This exercise finds the strain along [001] under uniaxial stress giving Ta2WCN2 (Pm) a density of 14.05 g/cm³, within 0.01 g/cm³. All runs are PET-OMat-S calculations in UPET 0.3.1. The choice of settings is limited to 0, +1.2, +2.4 and +3.6 %.

At +3.6 %, the first calculation yields 13.91 g/cm³.
The value so far is too low. Since stretching a crystal usually lowers its density, the next run uses +2.4 %. It gives 13.98 g/cm³.
Fitting a straight line to the last two results puts the target near +1.2 %. The run at +1.2 %, the nearest setting, gives 14.05 g/cm³.
This falls within the tolerance. The search is complete after three runs.